Minimum direct gap of AlGa5As3P3 (Pm) as a function of biaxial strain in the (100) plane

We seek the biaxial strain in the (100) plane at which AlGa5As3P3 (Pm) has a minimum direct gap of 1.844 eV, to within 0.005 eV. The minimum direct gap is calculated with HSE06@PBE using GPAW. The geometries used here come from an earlier relaxation with PBE. Consider only -2.25, -1.5, -0.75 and 0 %, since runs at any other setting are not possible here.

The run at 0 % returns 1.735 eV. At the outermost setting the value is too low. The remaining candidates all lie on one side, and the next is -1.5 %. This run gives 1.811 eV. A straight line through the last two runs reaches the target at about -2.15 %. The nearest available setting is -2.25 %, which gives 1.843 eV. This meets the target of 1.844 eV within the tolerance. The search ends after three runs.